We are looking for a crystal among 13 crystals that contain thorium whose effective hole mass is 0.490 mₑ, to within 0.090 mₑ. Each candidate is calculated with r2SCAN in the unnamed plane-wave code, one after the other.

Earlier calculations already give the minimum direct gap for every candidate. These values are collected here.

| candidate | structure | minimum direct gap (eV) |
|---|---|---|
| ThO2 | fluorite | 4.99 |
| ThSiO4 | I4_1/amd | 5.68 |
| ThPdSn | half-Heusler | 0.66 |
| ThIn4C4 | I4/m | 0.85 |
| ThPtSn | half-Heusler | 0.88 |
| ThCuAgS3 | Cmcm | 2.09 |
| ThTi2O6 | C2/m | 3.70 |
| ThNiSn | half-Heusler | 0.53 |
| Th2TeN2 | I4/mmm | 2.04 |
| Th2SeN2 | I4/mmm | 2.28 |
| ThTi2O6 | C2/c | 3.80 |
| ThHfSi2O8 | I-4m2 | 5.54 |
| ThNa2F6 | P-62m | 7.37 |

We let earlier results guide the search. For crystals that contain thorium, those with a larger minimum direct gap have mostly shown a larger effective hole mass.

1. For the first candidate, ThPdSn, the result is 0.267 mₑ.
2. Since the value is too low, we picked ThPtSn, which has a larger minimum direct gap of 0.88 eV. The result is 0.175 mₑ.
3. Here the rule of thumb fails. ThPtSn moves away from the target, so more than the minimum direct gap matters. Since the value is too low, we picked Th2TeN2, which has a larger minimum direct gap of 2.04 eV. The result is 0.380 mₑ.
4. Drawing a straight line through the last two results, we expect the target at a minimum direct gap of roughly 2.66 eV. Th2SeN2, with 2.28 eV, is the nearest remaining candidate and gives 0.444 mₑ.

This crystal is the one we were looking for, so the search stops here.